### Which thickness of a film with (11-20) faces gives ZnAl (R-3m) the required surface energy

We search for the thickness of a film with (11-20) faces that brings the surface energy of ZnAl (R-3m) to 0.784 J/m² within 0.004 J/m², using PBE in GPAW 26.7.0. We can run calculations only at 4.3, 5.7, 7.2 and 8.6 Å.

The first run, at 7.2 Å, gives 0.794 J/m². Too high. Since one point does not fix the direction, a second run at 4.3 Å follows and yields 0.888 J/m². The last step goes the wrong way, so the next run moves to the other side, 8.6 Å. It gives 0.784 J/m². The result lies within the tolerance, which ends the search after three runs.